**Screening crystals of space group Imm2 for a specified band gap**

The target is a band gap of 1.4 eV, within 0.1 eV, among 8 crystals of space group Imm2. Calculations with LDA in the unnamed code were done for one candidate at a time. The mean atomic mass was already available for all the candidates and is listed below.

<table>
<tr><th>candidate</th><th>mean atomic mass (u)</th></tr>
<tr><td>Ga2S3</td><td>47.1</td></tr>
<tr><td>HCl</td><td>18.2</td></tr>
<tr><td>MgS</td><td>28.2</td></tr>
<tr><td>GaSb</td><td>95.7</td></tr>
<tr><td>InSb</td><td>118.3</td></tr>
<tr><td>Ga2Se3</td><td>75.3</td></tr>
<tr><td>AlP</td><td>29.0</td></tr>
<tr><td>BeTe</td><td>68.3</td></tr>
</table>

The choice of candidates was guided by earlier results for crystals of space group Imm2, in which a higher mean atomic mass is mostly accompanied by a smaller band gap. I began with Ga2Se3, which gives 0.5 eV. Since the result is too low, I moved to Ga2S3, whose mean atomic mass is lower at 47.1 u, and this gives 1.4 eV. This is within the tolerance, so this crystal is the one that was being looked for.